Searching crystals that contain phosphorus for a crystal with the c-axis phonon-limited hole mobility at 300 K I need

Among 14 crystals that contain phosphorus, I looked for one with a c-axis phonon-limited hole mobility at 300 K of 171.7 cm²/(V s) (within 10.0 cm²/(V s)), calculating the candidates one after another with r2SCAN in VASP. For the mobility, the bands were fitted to HSE06 in VASP, and the electron–phonon couplings come from a GGA in Quantum ESPRESSO. The candidates and their effective hole masses, as obtained in earlier calculations, are as follows:

```
candidate	hole mass (mₑ)
Al2GaAsP2 (I-4m2)	0.283
BaPH (R3m)	0.385
Al3AsP2 (I-4m2)	0.331
In3AsP2 (I-4m2)	0.120
Ga2AsP (R3m)	0.175
AlB2SbP2 (P3m1)	0.277
In2BP3 (I-4m2)	0.194
Al2InP3 (P3m1)	0.329
SrCa2P2 (P-3m1)	0.780
AlGaInP3 (P3m1)	0.285
Al2GaP3 (I-4m2)	0.318
AlGaBP3 (P3m1)	0.294
Al2BAsP2 (I-4m2)	0.303
Ga2BP3 (I-4m2)	0.243
```

Earlier results for crystals that contain phosphorus show that those with a larger effective hole mass mostly have a lower c-axis phonon-limited hole mobility at 300 K, which helps guide the choice of the next candidate.

First up is SrCa2P2, with a result of 31.6 cm²/(V s).

That is too low, so the next candidate should have an effective hole mass that is smaller: BaPH, with 0.385 mₑ. It gives 46.3 cm²/(V s).

Being too low, this calls for a candidate with an effective hole mass that is smaller. AlB2SbP2, at 0.277 mₑ, gives 200.6 cm²/(V s).

From a straight line through the last two points, the target should lie at an effective hole mass of around 0.297 mₑ. AlGaBP3, at 0.294 mₑ, is the closest of those left and gives 87.7 cm²/(V s).

The result is too low, so a crystal whose effective hole mass is smaller comes next. That is Al2GaAsP2 (0.283 mₑ), which gives 168.9 cm²/(V s).

This crystal fits the requirement, so no further candidates need to be checked.